Calculations with r2SCAN (GPAW) were run on one candidate after the other to find which of 10 crystals that contain tin has an effective hole mass of 0.57 mₑ, with a tolerance of 0.04 mₑ. The geometries used here come from an earlier relaxation with PBEsol.

From earlier calculations, the minimum direct gap is already known for every candidate. These values are collected below.

```
candidate   structure  minimum direct gap (eV)
ZrSnC2          P-4m2                    1.048
BaZrSnPbO6       Pmm2                    3.695
GeSnS2             Pm                    0.999
BaTi2SnO6        Imm2                    2.150
SnSiO4           Cmmm                    2.951
Sr2HfSnO6        P4/m                    4.787
SiGe2Sn         I-42d                    0.779
SnTeO4           Cmmm                    2.091
PtSn3S8          R-3m                    1.331
ZrSnPb2O6        P4mm                    3.071
```

The choice of candidates was guided by earlier results for crystals that contain tin, in which those with a larger minimum direct gap mostly show a larger effective hole mass.

The search opens with SiGe2Sn, whose effective hole mass comes out at 0.10 mₑ. Below target. Next is BaTi2SnO6, chosen for its larger minimum direct gap (2.150 eV), with the result 0.86 mₑ. A straight line through the last two results puts the target at a minimum direct gap of about 1.627 eV. Of the remaining candidates, PtSn3S8 comes nearest (1.331 eV) and gives 1.01 mₑ. Contrary to the rule of thumb, the value for PtSn3S8 lies further from the target, which indicates that the minimum direct gap alone does not decide the outcome. As the value is above the target, GeSnS2 is chosen next for its smaller minimum direct gap of 0.999 eV, and it gives 0.22 mₑ. Joining the last two results by a straight line gives an estimated minimum direct gap of about 1.146 eV, and ZrSnC2, with 1.048 eV, is the closest candidate left. Its result is 0.54 mₑ. This matches 0.57 mₑ within the tolerance, and the search ends with this crystal.